For TaS2 (single layer), the biaxial strain in its plane is sought at which the mean nearest-neighbour distance equals 2.4804 Å to within 0.0008 Å. Each run uses PET-OMat-S in UPET. Calculations are available only at 0, +0.75, +1.5 and +3 %.

At +3 %, the first run yields 2.4967 Å. The value so far is too high. Since stretching a crystal usually moves its atoms apart, the next setting is +1.5 %, which gives 2.4890 Å. Drawing a straight line through the last two results gives about -0.18 % for the target. We use 0 %, the nearest available setting, and obtain 2.4805 Å. The result lies within the tolerance, so the search stops here.